**Search over thickness of a film with (11-20) faces for a target ionisation energy of Ga4SbAsP2 (R3m)**

The target is an ionisation energy of 4.98 eV for Ga4SbAsP2 (R3m), with a tolerance of 0.02 eV. The setting varied is thickness of a film with (11-20) faces, and each point is calculated with PBEsol in the unnamed code. The accessible settings are limited to 4, 6, 8 and 10 Å.

The search begins at 4 Å, with a result of 5.28 eV.

Too high a value from the first run, made at the outermost setting, leaves one side to search. Running 6 Å next yields 5.08 eV.

The last step helped but fell short. The run at 10 Å, further along, gives 4.88 eV.

With the target bracketed by the runs at 6 Å and 10 Å, the run at 8 Å gives 4.98 eV.

With the result this close to 4.98 eV, within the tolerance, no further runs are needed. The search took four runs.